# Target band gap: a search through crystals that contain gallium

Of 9 crystals that contain gallium, one was sought with a band gap of 0.91 eV, within 0.07 eV. The band gap was calculated candidate by candidate, using HISS+SOC in the unnamed plane-wave code. Geometry: relaxed with r2SCAN prior to the calculations recorded here. Listed below is the mean atomic mass of each candidate, known in advance.

```
candidate  structure  mean atomic mass (u)
Ga3B2As5         R3m                  60.5
Ga5Sb2As3       Imm2                  81.7
Ga3In2Sb5      I-4m2                 104.8
CaZn3Ga         I4mm                  61.2
Ga3In2N5       I-4m2                  50.9
AlGa4P4N         R3m                  44.4
GaIn3As4        Pmm2                  89.2
AlGa3InP5        R3m                  50.6
GaIn3P4         Pmm2                  67.3
```

Guide for the choice: in earlier results for crystals that contain gallium, those with a higher mean atomic mass mostly had a smaller band gap.

A first calculation on Ga3In2Sb5 gave a band gap of 0.45 eV.

The last result was below the target. Next was GaIn3As4, chosen for its lower mean atomic mass of 89.2 u, and it gave 0.69 eV.

The last two results, joined by a straight line, placed the target near a mean atomic mass of 74.9 u. The nearest candidate left, Ga5Sb2As3 at 81.7 u, was run next and gave 0.90 eV.

The search ended with Ga5Sb2As3, whose result of 0.90 eV met the target. Total: three runs.